Sought is the biaxial strain in the (001) plane that brings the density of Ge2SiN4 (P2_1/m) to 4.46 g/cm³, to within 0.02 g/cm³, as calculated with PBE in VASP. Runs can be done only at -3, -1.5, 0, +1.5 and +3 %.

At +3 %, the first run gives 4.38 g/cm³.
So far the result is too low, and stretching a crystal usually lowers its density. This points to 0 % as the next setting. It gives 4.55 g/cm³.
Next comes +1.5 %, the available setting nearest to +1.6 %, where a straight line through the last two runs reaches the target. It gives 4.46 g/cm³.
The search therefore ends here, after three runs, with a result close enough to 4.46 g/cm³.